### A worked search: longitudinal speed of sound across crystals of space group R3m

Which of 14 crystals of space group R3m has a longitudinal speed of sound of 5.3 km/s, to within 0.2 km/s? We calculate the longitudinal speed of sound for one candidate at a time, using LDA in CP2K 2026.2. Earlier calculations give the volume per atom for every candidate, as shown here.

\begin{tabular}{lr}
\hline
candidate & volume per atom (Å³) \\
\hline
InBP2 & 17.554 \\
AlGaPN & 15.091 \\
Zn2TeSe & 24.559 \\
Si7Sn3 & 23.245 \\
Hg2TeS & 29.186 \\
Al2SbAs & 25.290 \\
Si5Ge3Sn2 & 22.461 \\
AlBAs2 & 17.678 \\
Hg5Se2S3 & 26.091 \\
GaAlP2 & 20.091 \\
AlBP2 & 15.492 \\
AlGaSbAs & 25.257 \\
ZnHgSeS & 23.196 \\
Al2AsP & 21.136 \\
\hline
\end{tabular}

A helpful pattern from earlier results on crystals of space group R3m is that a larger volume per atom usually comes with a lower longitudinal speed of sound. We follow it when choosing. First, ZnHgSeS: the calculation gives 3.7 km/s. That falls short of the target, so we choose a candidate with a smaller volume per atom, namely GaAlP2 at 20.091 Å³. The calculation gives 6.9 km/s. Fitting a straight line to the last two results, we expect the target near a volume per atom of 21.644 Å³. We try Al2AsP, the nearest remaining candidate at 21.136 Å³, and get 6.7 km/s. We are above the target, so we go to Si5Ge3Sn2, whose volume per atom is larger at 22.461 Å³. This gives 5.2 km/s. This is close enough, so this crystal is our answer after four runs.